# Setting the mean nearest-neighbour distance of MoC (WC type) by shear strain between [0001] and [11-20]

Which shear strain between [0001] and [11-20] gives MoC (WC type) a mean nearest-neighbour distance of 2.1637 Å? A deviation of up to 0.0020 Å is accepted. The mean nearest-neighbour distance is calculated with PET-OMAD-S in UPET. Calculations can be done for 0, +1.8, +3.6 and +5.4 % and for no other setting.

A first calculation at 0 % gives 2.1811 Å. The value from the first run is too high. That run used an extreme setting, so every remaining setting lies on one side. We try +3.6 % next and get 2.1486 Å. By a linear estimate, the target lies at about +1.9 %. The closest available setting is +1.8 %, and it gives 2.1647 Å. This meets the target, 2.1637 Å, within the tolerance. The search took three runs.